**Matching a wanted maximum zone-centre phonon frequency without LO shift within a set of crystals of space group R3m**

Among 15 crystals of space group R3m, we look for one with a maximum zone-centre phonon frequency without LO shift of 215.59 cm⁻¹, to within 20.00 cm⁻¹. Each candidate is calculated in turn with PET-OMat-S, using UPET. Earlier calculations give the volume per atom of each candidate, as listed below.

| candidate | volume per atom (Å³) |
|---|---|
| Ti2Al3PtRu4 | 14.113 |
| Al2GaIn2As5 | 25.944 |
| In4Sb2PN | 28.305 |
| ZnPbSeS | 26.653 |
| CaCdFe4O8 | 12.381 |
| Zr2FeRuSe2 | 17.822 |
| TiVWC2 | 11.224 |
| Hf3V2CN4 | 10.770 |
| Y3Sc3AlN7 | 12.439 |
| YAuTe2 | 37.690 |
| HfNb2CrC4 | 11.010 |
| SrLi4TeC | 18.059 |
| Al5Bi2Sb3 | 31.501 |
| Mg3HgTe3Se | 33.204 |
| AlInAsP | 24.905 |

In earlier results for crystals of space group R3m, the volume per atom and the maximum zone-centre phonon frequency without LO shift mostly move in opposite directions: a larger volume per atom tends to come with a lower maximum zone-centre phonon frequency without LO shift. This informs which candidate we take.

For Hf3V2CN4, the first candidate, the maximum zone-centre phonon frequency without LO shift is 634.37 cm⁻¹. Since the value is too high, we pick a candidate with a larger volume per atom. That is Mg3HgTe3Se, at 33.204 Å³, which yields 269.04 cm⁻¹. The straight line through the two most recent results meets the target at a volume per atom near 36.486 Å³. So YAuTe2 is next, at 37.690 Å³, and it gives 208.85 cm⁻¹. With this crystal the target of 215.59 cm⁻¹ is met, and the search ends after three runs.